# Finding the pressure that gives In (I4/mmm) its wanted elastic constant C33

For In (I4/mmm), we search for the pressure that brings the elastic constant C33 to 50.7 GPa, within 1.0 GPa. Each run uses PBEsol in VASP 6.6.1. The available runs use 0, 1, 2 and 4 GPa, and nothing lies in between.

We start at 1 GPa and obtain 54.0 GPa.

Too high, and with only one run we cannot yet choose a direction. At 0 GPa, the second run yields 50.1 GPa.

That is close enough to the target of 50.7 GPa, and the search ends here.

An interpolation between the runs places exactly 50.7 GPa at about 0.15 GPa.